Finding the biaxial strain in the (100) plane that gives MnFe2Co (Cmmm) the density of states near the Fermi level we want

At what biaxial strain in the (100) plane does the density of states near the Fermi level of MnFe2Co (Cmmm) reach 1.146 states/eV per atom, to within 0.001 states/eV per atom? In this example we answer that question with PBEsol calculations in Quantum ESPRESSO 7.5. We are limited to a fixed set of settings here, namely 0, +1.5, +3 and +4.5 %, so no other values can be chosen.

At 0 %, the first run comes out at 1.256 states/eV per atom. Our first run sat at one end of the range of settings, and the value it gave was too high. The only way forward is towards the other end, so we try +1.5 % next and obtain 1.187 states/eV per atom. A linear estimate from the last two runs points to about +2.4 %. The nearest setting we can use is +3 %, and it gives 1.145 states/eV per atom. That is close enough to the target of 1.146 states/eV per atom, and we can stop.